The task is to pick out, from 14 films that contain arsenic, a crystal whose electron affinity is 4.627 eV within 0.040 eV. Each candidate is calculated in turn with LAK, using VASP 6.6.1. The crystal structures were relaxed beforehand with a different method, r2SCAN.

From earlier calculations, the band gap of each candidate is already known. Here they are:

```
candidate          crystal structure    film  band gap (eV)
In3As2P(100)                    Imm2   8.5 Å           1.50
BSi2As(110)                    I-42d   3.6 Å           0.45
AlIn2As3(010)                   Imm2  18.9 Å           1.44
Al2AsP(11-20)                    R3m   7.9 Å           1.90
InAs(110)                zinc blende  17.2 Å           0.99
AlAs(10-10)                 wurtzite  13.9 Å           2.05
Al5SbAs2P2(010)                 Imm2   8.1 Å           1.11
Al3GaBiAs3(11-20)                R3m  10.3 Å           0.76
In3SbAsP(100)                   Imm2   4.4 Å           1.33
GaInAs2(11-20)                  P3m1   8.3 Å           1.70
Al2GaAs2P(11-20)                P3m1   7.9 Å           1.74
BeSiAs2(110)                   I-42d  11.3 Å           0.87
MgBe2As2(11-20)                P-3m1  15.1 Å           1.06
BAs(110)                 zinc blende  15.2 Å           0.73
```

The choice was guided by earlier results for films that contain arsenic, where those with a larger band gap mostly had a smaller electron affinity. Starting with AlIn2As3(010), the result was 3.808 eV. The value is too low, so the next choice was BAs(110), whose band gap is smaller at 0.73 eV. It came out at 4.637 eV. Since that is close enough to 4.627 eV, this crystal is the one the search was meant to find, and the search ends after two runs.